### Screening crystals that contain oxygen for a target density

Among 9 crystals that contain oxygen, we look for a density of 8.505 g/cm³, within 0.200 g/cm³, and run LDA in GPAW on one candidate at a time.

For every candidate, we know the mean atomic mass in advance, as the table shows.

\begin{tabular}{lr}
\hline
candidate & mean atomic mass (u) \\
\hline
MgZnO2 (Pmc2\_1) & 30.42 \\
LaSc2BiO6 (P-3m1) & 53.38 \\
ZrHf2TiO8 (Immm) & 52.01 \\
YTaO4 (P-4m2) & 55.64 \\
Al3GaO6 (Cm) & 24.67 \\
HfSiN2O (Cc) & 50.12 \\
Mg3ZnO4 (Pm-3m) & 25.29 \\
HfSiO (P4/nmm) & 74.19 \\
NaScO2 (R-3m) & 24.99 \\
\hline
\end{tabular}

Among crystals that contain oxygen, a higher mean atomic mass mostly goes with a higher density, according to earlier results. The search uses this to pick the next candidate.

The search starts with Mg3ZnO4 and yields 4.617 g/cm³.

Too low. The next candidate, LaSc2BiO6, has a higher mean atomic mass (53.38 u) and yields 6.236 g/cm³.

The result falls short of the target. We therefore pick HfSiO, whose mean atomic mass is higher at 74.19 u, and obtain 9.889 g/cm³.

The result exceeds the target. We therefore pick YTaO4, whose mean atomic mass is lower at 55.64 u, and obtain 8.505 g/cm³.

This crystal meets 8.505 g/cm³, and the search concludes.